Among 13 crystals of space group Pa-3, we look for one whose lattice parameter a comes to 6.668 Å within 0.080 Å, calculating the lattice parameter a with LDA in VASP for one candidate after another. What is known in advance is the mean atomic mass of each candidate, set out below.

| candidate | mean atomic mass (u) |
|---|---|
| TaSe2 | 113.0 |
| PdSe2 | 88.1 |
| GaAs | 72.3 |
| MgH2 | 8.8 |
| AuSb2 | 146.8 |
| InHO2 | 37.0 |
| MgF2 | 20.8 |
| PtSe2 | 117.7 |
| NiSe2 | 72.2 |
| RuO2 | 44.4 |
| TaS2 | 81.7 |
| SnSe2 | 92.2 |
| PbO2 | 79.7 |

In earlier results for crystals of space group Pa-3, the mean atomic mass and the lattice parameter a have mostly risen together, so that a higher mean atomic mass points to a larger lattice parameter a. This serves as a guide for the search.

A first calculation, for PtSe2, gives 6.112 Å. Being too low, this points towards a higher mean atomic mass. The candidate AuSb2, with a mean atomic mass of 146.8 u, gives 6.635 Å. This is the crystal that was sought, and the search ends here.